# Finding the biaxial strain in the (001) plane at which Fe7Co (Im-3m) reaches a set volume per atom

I search for the biaxial strain in the (001) plane that gives Fe7Co (Im-3m) a volume per atom of 11.74 Å³ (tolerance 0.01 Å³), calculating with SevenNet-l3i5 in SevenNet 0.13.0. Runs are possible at -2, -1, 0, +1 and +2 % only, so I have to work with those points.

Run 1, at 0 %, gives 11.70 Å³. Stretching a crystal usually gives it more volume. With the current value too low, that points me to +1 %, and the run there gives 11.74 Å³. This is close enough to 11.74 Å³, and the search ends.